In this section, the strain along [0001] under uniaxial stress was sought at which the mean nearest-neighbour distance of Si4SnC5 (P3m1) reached 1.927 Å to within 0.001 Å. The runs were made with GFN1-xTB in tblite. Only the settings -2, -1, 0, +1 and +2 % were open to calculation.

A first run was made at 0 %. It gave 1.935 Å. The value obtained so far was too high. Since stretching a crystal usually moves its atoms apart, the next run used -1 %, which gave 1.928 Å. This lay within the tolerance of the target, and the search ended there after two runs.